This section describes a search among 10 crystals that contain hafnium for an effective electron mass of 2.3 mₑ (tolerance 0.1 mₑ). Candidates were calculated sequentially with PBE in the unnamed plane-wave code.

The band gap of each candidate, as known from earlier calculations, is listed in the table below.

```
candidate    structure  band gap (eV)
ZrHfO4              Pc            3.8
HfTi2Pb3O9      P4/mmm            1.7
HfTiGe2O8         Immm            1.4
La4Zr3HfO14       R-3m            4.0
Hf3Ge3N8            R3            1.1
HfTiInCuO6          R3            1.1
Zr3HfS8           Pmm2            0.9
ZrHfTiGeO8         I-4            3.2
Hf3TiO8          I-42m            3.4
HfGaN2F          P-6m2            1.5
```

Earlier results for crystals that contain hafnium show that those with a larger band gap mostly have a larger effective electron mass, and this trend was used to guide the choice of candidates.

1. The calculation for Hf3Ge3N8, the first candidate, gives 0.3 mₑ.
2. As the result falls short of the target, we turned to Hf3TiO8, whose band gap is larger (3.4 eV). The calculated value is 3.0 mₑ.
3. This is too high, so a crystal with a smaller band gap was chosen next: ZrHfTiGeO8, with a band gap of 3.2 eV. It gives 2.4 mₑ.

The search thus ends with this crystal, whose value agrees with the target of 2.3 mₑ within the tolerance.